We look for the biaxial strain in the (0001) plane at which MoS2 (P6_3/mmc) has a maximum zone-centre phonon frequency without LO shift of 463 cm⁻¹. A deviation of up to 1 cm⁻¹ is accepted. The calculations use r2SCAN+D3(BJ)-ATM in the unnamed plane-wave code. Runs can be carried out at 0, +0.75, +1.5 and +2.25 % and at no other settings.

We begin with a run at 0 %. This gives 474 cm⁻¹. With the starting setting at the edge of what is available and its result above the target, the search can only proceed in one direction. It moves to +0.75 %, where the calculation returns 471 cm⁻¹. A straight line through the last two runs reaches the target at about +2.75 %. The nearest available setting is +2.25 %. It gives 463 cm⁻¹. The result falls inside the tolerance. The search is complete.